The task is to find, among 14 crystals with the wurtzite structure, the one with a minimum optical phonon frequency of 51 cm⁻¹ within 5 cm⁻¹. Calculations with LDA in VASP 6.6.1 treat the candidates one by one.

For each candidate, the mean nearest-neighbour distance is already known from earlier calculations:

| candidate | mean nearest-neighbour distance (Å) |
|---|---|
| MgSe | 2.5449 |
| CuH | 1.6934 |
| HgS | 2.5245 |
| InP | 2.5231 |
| GaSb | 2.6193 |
| ZnTe | 2.6001 |
| SiSn | 2.5853 |
| BP | 1.9427 |
| GaN | 1.9297 |
| InSb | 2.7951 |
| ZnO | 1.9494 |
| MgTe | 2.7625 |
| AlSb | 2.6513 |
| HgTe | 2.7941 |

In earlier results for crystals with the wurtzite structure, the minimum optical phonon frequency is mostly lower when the mean nearest-neighbour distance is larger. The candidates are chosen with this in mind.

The search starts with BP, whose minimum optical phonon frequency comes out at 213 cm⁻¹. That is too high, so the next candidate has a larger mean nearest-neighbour distance: InSb, with a mean nearest-neighbour distance of 2.7951 Å. It gives 30 cm⁻¹. By a linear estimate, the target corresponds to a mean nearest-neighbour distance of about 2.6973 Å. Of the candidates left, AlSb with 2.6513 Å comes closest and returns 45 cm⁻¹. A straight line through the last two results reaches the target at a mean nearest-neighbour distance near 2.5938 Å. Nearest among those left is ZnTe (2.6001 Å), with a result of 43 cm⁻¹. Against the rule of thumb, ZnTe lands further from the target. The mean nearest-neighbour distance is not all that counts. Since the value lies below the target, the search picks MgSe, whose mean nearest-neighbour distance of 2.5449 Å is smaller. It gives 54 cm⁻¹. With this match, the search concludes after five runs.